Searching among crystals of space group P2/m that contain oxygen for a target shear modulus

The task is to find which of 8 crystals of space group P2/m that contain oxygen has a shear modulus of 89.22 GPa, within 3.00 GPa. The shear modulus is calculated one candidate at a time with PBEsol in VASP.

The table below lists the volume per atom for each candidate, as known from earlier calculations.

| candidate | volume per atom (Å³) |
|---|---|
| Hf2SiGeO8 | 10.515 |
| SiGe2SnO8 | 9.688 |
| MgZn4CdO6 | 10.275 |
| Mg4ZrSnO8 | 11.278 |
| GaInAg2O4 | 13.246 |
| GaInCu2O4 | 12.280 |
| HfGeSn2O8 | 11.542 |
| ScAlCu2O4 | 11.255 |

The choice is guided by earlier results for crystals of space group P2/m that contain oxygen: in those, a larger volume per atom mostly came with a lower shear modulus.

1. I started with Hf2SiGeO8, which gives 124.50 GPa.
2. The value is too high. Going to a larger volume per atom leads to HfGeSn2O8 at 11.542 Å³, which gives 99.87 GPa.
3. The last two results, joined by a straight line, reach the target at a volume per atom near 11.986 Å³. GaInCu2O4 is the nearest remaining candidate, at 12.280 Å³, and comes out at 47.18 GPa.

So the search ends here with no hit. It is worth seeing how that conclusion is reached. The results and the guiding rule together say the wanted crystal should have a volume per atom between 11.542 Å³ and 12.280 Å³, and when I checked the candidates we had not run yet, none of them fell between those values. The closest result was HfGeSn2O8's, at 99.87 GPa.